# Searching crystals that contain carbon for one with a wanted Debye temperature

Here is how I searched the 9 crystals that contain carbon for one with a Debye temperature of 272 K, to within 10 K. Each Debye temperature was calculated separately with PBEsol in the unnamed code. The table below lists the mean nearest-neighbour distance of each candidate, taken from earlier calculations.

| candidate | structure | mean nearest-neighbour distance (Å) |
|---|---|---|
| NbMo3CN3 | P3m1 | 2.17 |
| VSiC2 | R3m | 1.90 |
| Ti3CN2 | P-3m1 | 2.11 |
| Nb2WCN2 | Amm2 | 2.19 |
| NbSiC2 | R3m | 1.95 |
| ScTl3C3 | P6_3/mmc | 2.33 |
| Zr3CN2 | P-3m1 | 2.28 |
| Hf3CN2 | P-3m1 | 2.25 |
| ZrMo3CN3 | P3m1 | 2.17 |

Among crystals that contain carbon, a larger mean nearest-neighbour distance has mostly gone with a lower Debye temperature in earlier results, which helped decide which candidate to try.

For VSiC2, the first one I calculated, the result was 736 K.

To bring the value down, the next candidate needed a larger mean nearest-neighbour distance, so I took Hf3CN2 (2.25 Å), which gave 534 K.

That is too high, so next I took a crystal with a larger mean nearest-neighbour distance: ScTl3C3, whose mean nearest-neighbour distance is 2.33 Å. It gave 273 K.

This is therefore the crystal the search was meant to find, reached after three runs.